## A survey of crystals that contain silver in pursuit of a target bulk modulus

The task is to find, among 13 crystals that contain silver, one whose bulk modulus equals 53 GPa to within 5 GPa. Candidates are calculated one after another with PET-OMat-S, using UPET. Each candidate's volume per atom is known from earlier work of this kind and is shown in the following table.

```json
[
  {"candidate": "Mn2GaAgSe4", "structure": "I-42m", "volume per atom (Å³)": 25.61},
  {"candidate": "Al3InAg4Te8", "structure": "C2", "volume per atom (Å³)": 32.33},
  {"candidate": "Li4AgCl5", "structure": "Immm", "volume per atom (Å³)": 18.34},
  {"candidate": "AlAg", "structure": "NiAs type", "volume per atom (Å³)": 16.87},
  {"candidate": "Ti2NbCo4Ag", "structure": "P2/m", "volume per atom (Å³)": 13.56},
  {"candidate": "Cu3Ag", "structure": "Pmmn", "volume per atom (Å³)": 13.34},
  {"candidate": "CuAg4PdSn2", "structure": "Pm", "volume per atom (Å³)": 18.03},
  {"candidate": "Ni2CuAg", "structure": "Amm2", "volume per atom (Å³)": 12.70},
  {"candidate": "Ga4Ag4TeSeS6", "structure": "P1", "volume per atom (Å³)": 23.61},
  {"candidate": "Ti2Al5Ag", "structure": "Amm2", "volume per atom (Å³)": 16.06},
  {"candidate": "Li3Ag", "structure": "Fm-3m", "volume per atom (Å³)": 16.78},
  {"candidate": "Ca2AgAuP2", "structure": "P-6m2", "volume per atom (Å³)": 21.22},
  {"candidate": "Ag2Au3Pt5", "structure": "P1", "volume per atom (Å³)": 16.62}
]
```

Among crystals that contain silver, previous calculations indicate that a larger volume per atom usually goes with a lower bulk modulus. This trend informs which candidate to examine next.

1. The first candidate is Ag2Au3Pt5, whose bulk modulus comes out as 168 GPa.
2. Since the value is too high, the next candidate should have a larger volume per atom. Al3InAg4Te8, with 32.33 Å³, gives 40 GPa.
3. Since the value is too low, the next candidate should have a smaller volume per atom. Mn2GaAgSe4, with 25.61 Å³, gives 50 GPa.

The result identifies this crystal as the one sought, which concludes the search.